Finding the right biaxial strain in the (100) plane for a target minimum direct gap in Mg3Cd2O5 (I4/mmm)

Using PBE in Quantum ESPRESSO 7.5, I looked for the biaxial strain in the (100) plane at which the minimum direct gap of Mg3Cd2O5 (I4/mmm) equals 1.84 eV to within 0.02 eV. The atomic positions and cells had been relaxed with PBEsol before I ran these calculations. Only the following settings could be computed: -1.2, 0, +1.2 and +2.4 %.

I began with 0 %, which gives 2.20 eV. The result is too high, and I do not yet know which way to turn. At +1.2 %, I get 2.02 eV. Fitting a straight line to the last two runs points to about +2.4 %. The nearest setting, +2.4 %, gives 1.84 eV. This is within the tolerance, so the search is over.